Search over pressure for a target lattice thermal conductivity at 300 K of ZrO2 (P4_2/nmc)

Calculations with PBEsol in Quantum ESPRESSO were used to find the pressure giving ZrO2 (P4_2/nmc) a lattice thermal conductivity at 300 K of 9.07 W/(m K), within 0.20 W/(m K). The set of settings was fixed in advance at 0, 2.5, 5 and 7.5 GPa, so runs could be made at these values only.

The search began at 0 GPa, which gave 5.52 W/(m K).

With the first run already at the end of the available settings and its result too low, only one side was left to search. The run at 5 GPa followed and gave 7.86 W/(m K).

A linear estimate from the last two runs put the target at about 7.6 GPa. The run was made at 7.5 GPa, the nearest available, and gave 9.19 W/(m K).

That met the target of 9.07 W/(m K) within the tolerance, so the search stopped.